# Setting the lattice parameter c of AgIrW2 (Pmm2) through the pressure

At what pressure does the lattice parameter c of AgIrW2 (Pmm2) reach 4.9618 Å, to within 0.0040 Å? This is answered with a series of PBE calculations in SIESTA. The permitted settings are fixed at 0, 3, 6 and 12 GPa, and no other values can be requested.

We start at 3 GPa, which gives 4.9500 Å.

At this point the result is too low. It is known that pressure usually shortens the lattice parameters, so the search moves to 0 GPa, obtaining 4.9715 Å.

Neither 0 GPa nor 3 GPa gives a result within the tolerance, although the target of 4.9618 Å lies between their values and no setting exists between them. The best available is 0 GPa with 4.9715 Å. By straight-line interpolation, the target would be reached at about 1.4 GPa.